# Biaxial strain in the (11-20) plane as a control parameter for the volume per atom of ZnCdTeSe (P3m1)

The volume per atom of ZnCdTeSe (P3m1) was calculated with VASP 6.6.1 at the PBE level for several values of the biaxial strain in the (11-20) plane, until a value of 30.212 Å³ was reached within 0.040 Å³. Runs can be performed only at the settings 0, +0.75, +1.5 and +2.25 %, and no intermediate values are accessible.

The search was started at 0 %, where 29.668 Å³ was found.

The value obtained so far was too low. Since stretching a crystal usually gives it more volume, the search moved to +0.75 %, which gave 29.922 Å³.

A linear estimate based on the last two results places the target near +1.61 %. The closest available setting is +1.5 %, at which 30.188 Å³ was obtained.

The target of 30.212 Å³ is thus met within the tolerance, and the search was concluded after three runs.